**Target ionisation energy within films that contain selenium**

Among 11 films that contain selenium, one with an ionisation energy of 4.575 eV is sought. The tolerance is 0.060 eV. Calculations run one by one with VASP and PBEsol. The table below lists one value per candidate. That value is the band gap, taken from earlier calculations.

| candidate | crystal structure | film | band gap (eV) |
|---|---|---|---|
| ZnTl2GeSe4(100) | I-42m | 7.9 Å | 0.82 |
| Cd4HgSe4S(11-20) | R3m | 6.4 Å | 1.30 |
| Cd5Te4Se(010) | R3m | 4.5 Å | 1.96 |
| GeSe(11-20) | R3m | 3.9 Å | 0.82 |
| MgZnSe2(110) | I-42d | 8.2 Å | 2.33 |
| Sn4PbTe4Se(100) | I4/mmm | 8.8 Å | 0.24 |
| BaSeO3(010) | P2_1/m | 5.6 Å | 4.43 |
| Hg3Te2Se(100) | I-4m2 | 6.8 Å | 0.57 |
| Zn5TeSe2S2(010) | Imm2 | 8.0 Å | 1.53 |
| Zr3Si3Se4O8(001) | – | 8 Å, Se at the surface | 0.28 |
| Cd4HgTe4Se(100) | Imm2 | 6.8 Å | 1.31 |

The choice of candidate follows a rule for films that contain selenium. In earlier results, a larger band gap mostly came with a higher ionisation energy.

The calculation for Sn4PbTe4Se(100) comes first. Its ionisation energy is 4.384 eV.

This is below the target. The next candidate should have a larger band gap. The choice is Hg3Te2Se(100) (0.57 eV), which gives 4.960 eV.

If the last two results are joined by a straight line, the target corresponds to a band gap of roughly 0.35 eV. Among those not yet calculated, Zr3Si3Se4O8(001) (0.28 eV) is nearest, and the result is 4.772 eV.

The search ends without a match. The results so far and the rule that guided the search place the wanted band gap between 0.24 eV and 0.28 eV. No untried candidate has a band gap in that range. The closest result was that of Sn4PbTe4Se(100), at 4.384 eV.